## A screen of crystals of space group Cc for a given formation energy

The aim is to find, among 8 crystals of space group Cc, one with a formation energy of -1.384 eV/atom (tolerance 0.050 eV/atom). Candidates are calculated one by one using LDA in the unnamed code.

Previous calculations supply the mean nearest-neighbour distance of each candidate, shown in the table that follows.

| candidate | mean nearest-neighbour distance (Å) |
|---|---|
| AlGa2P3 | 2.3388 |
| SrSeS | 2.5210 |
| Ga2BP3 | 2.0845 |
| Ga2BSb3 | 2.3783 |
| BaSeS | 2.5595 |
| Ga2InP3 | 2.3606 |
| Cu2SnS3 | 2.2691 |
| PdAsP | 2.3082 |

The choice was guided by earlier results for crystals of space group Cc: where the mean nearest-neighbour distance is larger, the formation energy is mostly lower.

1. First candidate: BaSeS, -1.499 eV/atom.
2. To bring the value up, a candidate with a smaller mean nearest-neighbour distance is needed. Ga2BSb3, whose mean nearest-neighbour distance is 2.3783 Å, gives 0.103 eV/atom.
3. Draw a straight line through the last two results. It reaches the target near a mean nearest-neighbour distance of 2.5465 Å. The closest remaining candidate is SrSeS (2.5210 Å), and it gives -1.466 eV/atom.

The search was closed at this point. Its rule, together with the values found so far, narrows the mean nearest-neighbour distance of the crystal sought to between 2.3783 Å and 2.5210 Å. None of the candidates still untried lies within that range, and the closest result remains SrSeS's, at -1.466 eV/atom.